This search goes through 9 crystals that contain zirconium to find one with an effective electron mass of 0.645 mₑ within 0.030 mₑ. The calculations use PBEsol in GPAW, one crystal at a time. Before these calculations, all structures were relaxed with r2SCAN.

For each candidate, the minimum direct gap is already known from previous calculations. The values are:

| candidate | minimum direct gap (eV) |
|---|---|
| PbZrO3 (cubic perovskite) | 2.308 |
| BaZr2PbO6 (Cmcm) | 3.143 |
| ZrGeO4 (P4/nbm) | 3.445 |
| ZrSnS4 (I-4) | 1.414 |
| ZrHfSe4 (P2_1/m) | 0.670 |
| ZrSnPb2O6 (Pmm2) | 2.677 |
| Zr2SnPb3O9 (Amm2) | 2.799 |
| ZrGeO4 (P2_1) | 3.281 |
| ZrHfO4 (P2_1) | 3.739 |

For crystals that contain zirconium, previous results indicate that the effective electron mass is mostly larger where the minimum direct gap is larger. This trend is used to choose candidates. Starting with ZrSnPb2O6, we obtain an effective electron mass of 0.346 mₑ. That is below the target, so we choose ZrGeO4 (P4/nbm), whose minimum direct gap of 3.445 eV is larger. It gives 1.046 mₑ. A straight line through the last two results places the target at a minimum direct gap of about 3.005 eV. The closest remaining candidate is BaZr2PbO6 (3.143 eV), which gives 0.625 mₑ. Since this is within the tolerance of the target, no further crystals need to be examined.